## Matching a target phonon-limited resistivity at 300 K within a set of crystals that contain ruthenium

Calculations with r2SCAN in the unnamed plane-wave code, performed for one candidate at a time, were used to find which of 9 crystals that contain ruthenium has a phonon-limited resistivity at 300 K of 23.8 μΩ cm, within 0.1 μΩ cm. As a starting point, the following table gives the Fermi velocity of each candidate from earlier calculations.

| candidate | mean Fermi velocity (×10⁵ m/s) |
|---|---|
| AlGaRu2 (Heusler) | 5.2 |
| Al2Ru (P4/mmm) | 8.7 |
| AlCu2Ru (F-43m) | 5.4 |
| Ti2RuMo (P4/mmm) | 5.0 |
| Al2RhRu (Heusler) | 8.9 |
| IrRu (P4/nmm) | 6.7 |
| TiTaRuW (F-43m) | 4.7 |
| TiAlRu2 (Heusler) | 3.4 |
| Pt3Ru (P4/mmm) | 3.8 |

Guided by earlier results for crystals that contain ruthenium, candidates were chosen on the basis that a higher Fermi velocity mostly goes with a lower phonon-limited resistivity at 300 K among them.

1. With AlGaRu2 as the first candidate, the phonon-limited resistivity at 300 K is 9.1 μΩ cm.
2. With the value below the target, we turned to TiAlRu2, whose Fermi velocity is lower at 3.4 ×10⁵ m/s, giving 23.8 μΩ cm.

The search among crystals stopped here, with the sought crystal identified after two runs.